Tuning the volume per atom of NaNO2 (Imm2) by changing the biaxial strain in the (010) plane

Suppose we need the volume per atom of NaNO2 (Imm2) to be 13.17 Å³, to within 0.02 Å³. At which biaxial strain in the (010) plane does that happen? Calculations with PBEsol in VASP can tell us. For this question, the allowed settings are -1, -0.5, 0, +0.5 and +1 %. A run at any other setting is not possible.

At +1 %, the first run comes out at 13.46 Å³. So far the value is too high. Since stretching a crystal usually gives it more volume, the next setting should lie on the side this points to, so we try +0.5 %. It gives 13.36 Å³. Using a straight line through the two latest results, the estimate is about -0.45 %. The closest setting we can use is -0.5 %, and it yields 13.17 Å³. That is within the tolerance of the target, so the search is finished.